At which volume per atom does the pressure of NaCl (rock salt) reach 1.9 GPa, within 0.2 GPa? I ran HSE06 calculations in the unnamed code to find out. The runs are limited to the following settings: 21.237, 21.566, 21.915, 22.016 and 23.949 Å³.

Starting at 21.566 Å³ gives 1.3 GPa. The value so far is too low. Since a smaller volume means a higher pressure, the next run goes to 21.237 Å³, which gives 1.8 GPa. Close enough to the target of 1.9 GPa. Done after two runs.